### Tuning the volume per atom of BaHf2O5 (C2/m) by strain along [010] under uniaxial stress

The strain along [010] under uniaxial stress giving a volume per atom of 15.33 Å³ ± 0.01 Å³ for BaHf2O5 (C2/m) is sought. Runs are made with MACE-MPA-0 in MACE. Calculations can be carried out at 0, +0.75, +1.5 and +2.25 % and at no other settings.

At 0 %, 15.27 Å³ is obtained.

Because stretching a crystal usually gives it more volume, and the value obtained so far is too low, the search was moved to +1.5 %. This run gave 15.33 Å³. At +1.5 %, 15.33 Å³ lies within the tolerance. The search ends after two runs.